The density of SiGe (Cm) depends on the biaxial strain in the (001) plane. Using PBEsol in GPAW, we search for the setting that brings it to 3.769 g/cm³, within 0.009 g/cm³. Each run must use one of the following settings: 0, +1.2, +2.4 and +3.6 %.

Starting at 0 %, the value comes out as 3.899 g/cm³. It is known that stretching a crystal usually lowers its density. With the present value too high, the search therefore continues with +1.2 %, and the result is 3.836 g/cm³. The last two runs suggest, by a linear estimate, a setting of about +2.5 %. The closest one available is +2.4 %, and it yields 3.774 g/cm³. With this value the target of 3.769 g/cm³ is met within the tolerance, and the search is finished.